The goal was to find, among 12 crystals that contain thallium, a crystal with a minimum optical phonon frequency of 45.0 cm⁻¹, give or take 2.0 cm⁻¹. Candidates were calculated one by one with PET-OMAD-S in UPET.

For each candidate, the bulk modulus was known from previous calculations. These values are collected in the following table.

| candidate | structure | bulk modulus (GPa) |
|---|---|---|
| Tl2CdTe4 | I-4 | 24.8 |
| ZnTl2GeSe4 | I-42m | 31.1 |
| MgTlH3 | cubic perovskite | 40.9 |
| Ga3InTl2P6 | P-4m2 | 67.0 |
| Tl2IBr | P4/mmm | 19.1 |
| Tl2BiSbS4 | C2/m | 44.1 |
| CaTl3 | Cu3Au type | 37.1 |
| Tl2Pt10AsP | Pmmm | 205.5 |
| TlBiTeSe | R3m | 34.6 |
| Tl3I2Br | P4/mmm | 22.2 |
| TlNi2S2 | I4/mmm | 55.8 |
| TlAu3IN | P3m1 | 25.5 |

Earlier results for crystals that contain thallium showed that those with a higher bulk modulus mostly had a higher minimum optical phonon frequency, and this guided the choice. CaTl3 was calculated first. Its minimum optical phonon frequency came to 52.0 cm⁻¹. With the result too high, the next pick was Tl2IBr, whose bulk modulus was lower at 19.1 GPa. It gave 14.5 cm⁻¹. A linear estimate from the last two results pointed to a bulk modulus of roughly 33.7 GPa. The closest candidate left was TlBiTeSe (34.6 GPa), which gave 45.8 cm⁻¹. This crystal met the target, and the search ended there.